Calculations with PBE (CP2K 2026.2) were used to establish which pressure brings the lattice parameter b of ZrTaGe2 (Pmm2) to 4.344 Å, with a tolerance of 0.003 Å. At 0, 2.5, 5 and 10 GPa, and at no other setting, runs could be performed.

A value of 4.374 Å is obtained in the first run, at 0 GPa. The value obtained so far is too high. Since pressure usually shortens the lattice parameters, the next run uses 2.5 GPa, which gives 4.359 Å.

A linear estimate from the last two points puts the target near 5.0 GPa, so the next run is at 5 GPa, the closest available setting. It yields 4.346 Å. That is close enough to 4.344 Å, and the search concludes after three runs.